**Which of the films with (100) faces has the required maximum atomic spin moment**

The task is to find a crystal with a maximum atomic spin moment of 2.096 μB, within 0.100 μB, among 12 films with (100) faces. The maximum atomic spin moment of each candidate is computed separately with PBEsol in VASP. Earlier calculations give the following values of mean nearest-neighbour distance for the candidates.

```
candidate       crystal structure                    film  mean nearest-neighbour distance (Å)
Co2Pd(100)                   Immm                   3.9 Å                                 2.38
Co6Ir(100)                   C2/m                   8.2 Å                                 2.40
FeMoSi2(100)                 P2_1                  14.0 Å                                 2.34
Mg3ZnCuO5(100)                  –  9 Å, Cu at the surface                                 1.97
Fe2As(100)                 P4/nmm                   8.9 Å                                 2.38
Mn2FeSn(100)                 Ama2                   4.2 Å                                 2.51
CrO2(100)                P4_2/mnm                   6.6 Å                                 1.82
FeNi2Pd(100)               I4/mmm                   7.3 Å                                 2.48
Fe2Ni5(100)                  C2/m                  10.0 Å                                 2.41
NdAu2Si2(100)              I4/mmm                   4.3 Å                                 2.61
Fe3NiP2(100)               Pmn2_1                   5.3 Å                                 2.21
CeNi2As2(100)              I4/mmm                   8.0 Å                                 2.42
```

In earlier results for films with (100) faces, crystals with a larger mean nearest-neighbour distance mostly have a larger maximum atomic spin moment. This rule, which applies to films with (100) faces, directs the search.

1. The first run concerns Fe2Ni5(100) and gives 2.736 μB.
2. The result exceeds the target. We therefore choose Fe3NiP2(100), whose mean nearest-neighbour distance is smaller (2.21 Å), and obtain 2.144 μB.

This crystal is the one sought, and the search ends.